The question is at which pressure the lattice parameter c of MoSnSeS3 (P3m1) reaches 11.43 Å, within 0.04 Å. I answered it with r2SCAN+rVV10 calculations in the unnamed plane-wave code. Any run would have to use one of 0, 1.5, 3 and 6 GPa.

Starting at 1.5 GPa, I got 11.63 Å. The current value is too high. The relevant fact here is that pressure usually shortens the lattice parameters. Following it, the next setting is 6 GPa. That run gives 11.13 Å.

A straight line through the last two runs reaches the target at about 3.3 GPa. The nearest available setting is 3 GPa, which gives 11.42 Å. That is close enough to the target of 11.43 Å, and I stopped there.